At what strain along [1-100] under uniaxial stress does the volume per atom of Zn5Te3S2 (R3m) reach 24.09 Å³ within 0.01 Å³? Runs with PBEsol in the unnamed plane-wave code settle this. Calculations are available only at -2.25, -1.5, -0.75 and 0 %, so the answer must be chosen from these settings.

Starting at −0.75 % gives 24.25 Å³. Because stretching a crystal usually gives it more volume, a value that is too high calls for a move to −2.25 %. That setting gives 24.09 Å³. This agrees with the target of 24.09 Å³ within the tolerance, so the search ends after two runs.